The electron affinity of films that contain germanium and the search for a target value

Which of 11 films that contain germanium has an electron affinity of 4.376 eV, within 0.040 eV? To answer this, the electron affinity was calculated one candidate at a time using r2SCAN in VASP 6.6.1.

From earlier calculations, the mean nearest-neighbour distance is available for every candidate, as shown in the following table.

| candidate | crystal structure | film | mean nearest-neighbour distance (Å) |
|---|---|---|---|
| AlGeP(11-20) | P3m1 | 7.8 Å | 2.3499 |
| Ge4SnTe4Se(11-20) | R3m | 4.2 Å | 2.7319 |
| GeSnTeSe(11-20) | R3m | 10.5 Å | 2.6769 |
| Sc2HfGeO7(010) | Cm | 4.4 Å | 1.8724 |
| Si2GeC5(010) | Cm | 6.0 Å | 1.6281 |
| ZrGeO4(010) | P2_1/c | 7.0 Å | 1.8707 |
| GePb3C2(11-20) | P3m1 | 5.9 Å | 2.1793 |
| Ge3Sn2Te4Se(11-20) | R3m | 4.3 Å | 2.7534 |
| SiGeO4(001) | C2 | 12.7 Å | 1.6377 |
| ZnGeN2(11-20) | R3m | 6.4 Å | 1.8375 |
| Li2GePbS4(100) | I-42m | 6.5 Å | 2.3591 |

The choice of candidates was guided by earlier results for films that contain germanium, which show that those with a larger mean nearest-neighbour distance mostly have a smaller electron affinity.

1. I started with GePb3C2(11-20), and its electron affinity comes out as 3.706 eV.
2. Because the last result is too low, ZnGeN2(11-20) was taken next, as its mean nearest-neighbour distance of 1.8375 Å is smaller, and the calculation gives 4.766 eV.
3. Drawing a straight line through the last two results, the target would be reached at a mean nearest-neighbour distance of about 1.9633 Å, so the nearest remaining candidate, Sc2HfGeO7(010) (1.8724 Å), was calculated next and gives 2.169 eV.
4. Since the result is too low, I chose a crystal with a smaller mean nearest-neighbour distance next, namely ZrGeO4(010) (1.8707 Å), and it gives 4.379 eV.

This is close enough to the target of 4.376 eV, so this crystal is the one that was sought, found after four runs.